**Which of the crystals of space group Pmn2_1 has the required band gap**

This search goes through 10 crystals of space group Pmn2_1 one at a time, calculating the band gap with r2SCAN+rVV10 in the unnamed plane-wave code, until one reaches 1.665 eV within 0.100 eV.

For each candidate, the mean nearest-neighbour distance from earlier calculations is as follows:

| candidate | mean nearest-neighbour distance (Å) |
|---|---|
| NiPdSi2 | 2.332 |
| HgSO4 | 1.611 |
| InHO2 | 1.429 |
| PdPtSiGe | 2.445 |
| CdSO4 | 1.605 |
| TiV2WO10 | 1.736 |
| CoAuSi2 | 2.330 |
| SnO | 2.117 |
| NiSnSb | 2.540 |
| CuSnSb | 2.579 |

Going by earlier results for crystals of space group Pmn2_1, candidates with a larger mean nearest-neighbour distance should mostly have a smaller band gap, so the choice is made on that basis. The search starts with NiPdSi2, giving 0.000 eV. The result is below the target, so we moved to TiV2WO10, whose mean nearest-neighbour distance is smaller at 1.736 Å. It gives 1.569 eV. This is the crystal sought, so the search ends here.